A search over strain along [100] under uniaxial stress for a target volume per atom of Ga4Sb2AsP (Pm)

At which strain along [100] under uniaxial stress does Ga4Sb2AsP (Pm) have a volume per atom of 24.77 Å³, within 0.02 Å³? We answer this question with PBEsol calculations in GPAW. For this question, the available settings are -2.4, -1.2, 0, +1.2 and +2.4 %, and we cannot compute any values in between.

At 0 %, our first run yields 24.96 Å³. The current value is too high, and stretching a crystal usually gives it more volume. The next setting is therefore -1.2 %. It returns 24.86 Å³. A straight line through the last two runs reaches the target at about -2.3 %. The nearest available setting is -2.4 %, which gives 24.76 Å³. This meets the target of 24.77 Å³ within the tolerance, and the search finishes after three runs.

The following table summarises each run of this search in the order it takes place.

| strain (%) | volume per atom (Å³) |
|---|---|
| 0 | 24.96 |
| -1.2 | 24.86 |
| -2.4 | 24.76 |